### Finding a crystal with a given net spin moment per atom among crystals of space group P-6m2

This search runs through 9 crystals of space group P-6m2, one calculation at a time, until one has a net spin moment per atom of 1.5 μB, within 0.1 μB. All calculations use LDA in CP2K 2026.2. These calculations start from structures that had already been relaxed, using PBE rather than the method applied here.

For each of the candidates, the density of states near the Fermi level is known from previous calculations:

```
candidate  DOS within 0.2 eV of the Fermi level (states/eV per atom)
Cr6GaBi                                                         1.13
V3Fe3Sn2                                                        0.80
AlCo4Ge                                                         1.53
Fe2TeSe                                                         1.06
TiCo4Ge                                                         1.11
Sc2MnSiN4                                                       0.20
Cr3Fe3Pb2                                                       2.00
Co4GeBi                                                         1.21
Cr2BiP                                                          0.51
```

In earlier results for crystals of space group P-6m2, the density of states near the Fermi level and the net spin moment per atom have mostly moved in opposite directions, so that a higher density of states near the Fermi level meant a smaller net spin moment per atom. The search follows this trend.

We start with Cr6GaBi. Its net spin moment per atom is 0.1 μB.

Too low, so we move to a lower density of states near the Fermi level. The choice is Cr2BiP, whose density of states near the Fermi level is 0.51 states/eV per atom, and its result is 1.5 μB.

With this, the target of 1.5 μB is met within the tolerance, and the search among the crystals is over.